# Tuning the volume per atom of W2Mo2Te7Se (Pm) by strain along [010] under uniaxial stress

For W2Mo2Te7Se (Pm), the question was at which strain along [010] under uniaxial stress its volume per atom would equal 24.70 Å³, to within 0.01 Å³. Runs with rev-vdW-DF2 in VASP 6.6.1 were made to answer it. Only the settings -1.5, -1, -0.5 and 0 % were available for the runs.

The first run, at 0 %, gave 24.85 Å³.

The result up to this point had been too high. As stretching a crystal usually gives it more volume, -0.5 % lay on the side that should correct this, and it gave 24.78 Å³.

Drawing a straight line through the last two results placed the target near -1.07 %. The closest setting available was -1 %, and it gave 24.70 Å³.

That value was close enough to 24.70 Å³, and no further runs were made. In total the search took three runs.